Locating the pressure at which ZrC (rock salt) reached the desired volume per atom

For ZrC (rock salt), the aim was to find the pressure at which the volume per atom came to 12.30 Å³, to within 0.04 Å³. This was done by calculations with PET-OMAD-S, using UPET 0.3.1. Only the settings 0, 4, 8, 12 and 16 GPa were open to calculation.

The first run, at 0 GPa, gave 12.72 Å³. The current result was too high. As pressure lowers the volume per atom, the setting was moved to 8 GPa, where the value came out at 12.28 Å³.

Since the value was within the tolerance, the search concluded, having required two runs in all. Interpolated between the runs, the setting for exactly 12.30 Å³ came out at about 7.64 GPa.